## Locating a crystal with a set transverse speed of sound among crystals of space group R-3m

Objective: a transverse speed of sound of 4.272 km/s ± 0.100 km/s among 10 crystals of space group R-3m. Method: PBEsol in VASP 6.6.1, one candidate per run.

Table of mean nearest-neighbour distances for all candidates, taken from earlier calculations:

| candidate | mean nearest-neighbour distance (Å) |
|---|---|
| Mg2ZnCdO4 | 2.1493 |
| Ti3N2 | 2.0686 |
| ZrNbSi2 | 2.5852 |
| MoB3 | 1.8672 |
| RbScSe2 | 2.8791 |
| RbYF4 | 2.3085 |
| Mg2PI | 2.7302 |
| ZrV2B6 | 1.9461 |
| Y4HfTi3O14 | 2.0231 |
| Y2Ni3S2 | 2.3472 |

Among crystals of space group R-3m, a larger mean nearest-neighbour distance has mostly gone with a lower transverse speed of sound in earlier results, and the search uses this to choose the next candidate.

1. RbYF4 is calculated first and gives 2.551 km/s.
2. The result is too low. MoB3, with a smaller mean nearest-neighbour distance (1.8672 Å), follows and gives 6.257 km/s.
3. A straight line through the last two results puts the target at a mean nearest-neighbour distance of about 2.1036 Å. Of the remaining candidates, Ti3N2 (2.0686 Å) is nearest. It gives 4.322 km/s.

This is the crystal that was looked for, and the search ends.